Which strain along [0001] under uniaxial stress brings the volume per atom of ZnCdSiGeO6 (R3) to 10.286 Å³, within 0.010 Å³? Calculations with r2SCAN in VASP can answer this. Please keep in mind that only 0, +1, +2 and +3 % can be computed. Intermediate settings are not accessible.

At 0 %, the calculation gives 10.210 Å³.

At this point the result is too low. It is known that stretching a crystal usually gives it more volume, so the search moves to +2 %. This gives 10.361 Å³.

Linearly, the target would be reached at about +1.0 %. The nearest setting available is +1 %, and it yields 10.281 Å³.

This lies within the tolerance, so the search ends here.